### Finding the biaxial strain in the (0001) plane at which Si5GeN8 (R-3m) reaches a target in-plane stress

Calculations with PBEsol in VASP are used to locate the biaxial strain in the (0001) plane at which Si5GeN8 (R-3m) has an in-plane stress of 4.898 GPa, within 1.000 GPa. Calculations are available only at -1.5, -0.75, +0.75 and +1.5 %.

The search starts at +1.5 %, where the result is 10.776 GPa. It is known that more stretching needs more tensile stress. Given a result that is too high, the search continued with -0.75 %, which gave -5.941 GPa.

A straight line through the last two runs reaches the target at about +0.71 %. The nearest available setting is +0.75 %, which gives 5.568 GPa. The search ends at +0.75 % with a value of 5.568 GPa, which lies within the tolerance.